Our goal is a band gap of 3.631 eV, within 0.100 eV, among 11 crystals that contain gallium. We compute the band gap of one candidate after another with HSE06+D3(BJ) in VASP. All structures here are relaxed beforehand with PBEsol.

The mean atomic mass is known for all candidates. The table collects it.

| candidate | structure | mean atomic mass (u) |
|---|---|---|
| Cs2LiGaF6 | P-3m1 | 45.65 |
| Al2Ga2InAs5 | I-4m2 | 68.28 |
| GaInSbP | R3m | 84.32 |
| Ga2InN3 | P-3m1 | 49.38 |
| Ga2SbP | P-4m2 | 73.05 |
| Al2GaAs2P | Imm2 | 50.75 |
| AlGaIn2SbAs3 | Pmm2 | 84.11 |
| GaIn5As2P4 | P1 | 76.46 |
| Al3Ga3Sb2As4 | P3m1 | 69.44 |
| AlGa2N3 | P3m1 | 34.74 |
| Al2Ga2CdHgTe8 | C2 | 109.09 |

Earlier results for crystals that contain gallium show that those with a higher mean atomic mass mostly have a smaller band gap. We use this to guide the choice. For AlGaIn2SbAs3, our first candidate, the band gap is 0.951 eV. We need a higher value, so we choose Al2Ga2InAs5, with a lower mean atomic mass of 68.28 u. Its result is 1.495 eV. Since the value lies below the target, we move to a lower mean atomic mass and take Ga2InN3, at 49.38 u. It yields 1.710 eV. The value is too low. Next comes AlGa2N3, whose mean atomic mass of 34.74 u is lower, and it gives 3.656 eV. With this crystal the search is complete after four runs, since it is the one we are looking for.